Target uniaxial stress for Ga2CS (R3m): search over strain along [0001] under uniaxial stress

Calculations with PET-OMat-S in UPET are used to determine the strain along [0001] under uniaxial stress at which the uniaxial stress of Ga2CS (R3m) equals -1.26 GPa, within 0.20 GPa. Calculations are available only at the following settings: -2, -1, +1 and +2 %.

At -2 %, the first run yields -2.79 GPa. It is known that more stretching needs more tensile stress. As the value was too low, the search moved to +1 %, and the result was 1.17 GPa.

A straight line through the last two runs reaches the target at about -0.8 %. The nearest available setting is -1 %, which gives -1.26 GPa. The deviation from the target is within the tolerance. The search therefore ends.

For reference, the runs are tabulated below in the order in which they were made.

| strain (%) | uniaxial stress (GPa) |
|---|---|
| -2 | -2.79 |
| 1 | 1.17 |
| -1 | -1.26 |